Out of 10 crystals of space group P6_3/mmc, the aim was to find one with a density of 5.717 g/cm³, allowing 0.300 g/cm³. Candidates were calculated one after another with r2SCAN-L in VASP. The known mean atomic mass of each candidate is given below.

| candidate | mean atomic mass (u) |
|---|---|
| Hf2S | 129.7 |
| Ti2GaN | 44.9 |
| Ge | 72.6 |
| Ti2SiN | 34.5 |
| Sn | 118.7 |
| MoN | 55.0 |
| MgCrN2 | 26.1 |
| Rh | 102.9 |
| MoAs | 85.4 |
| C | 12.0 |

The choice was guided by earlier results for crystals of space group P6_3/mmc: among them, a higher mean atomic mass mostly came with a higher density. The first candidate was C, whose density came out as 3.498 g/cm³. Since the value was below the target, the search moved to a higher mean atomic mass with Ti2GaN, at 44.9 u, which gave 5.758 g/cm³. This crystal met the target within the tolerance, and the search ended after two runs.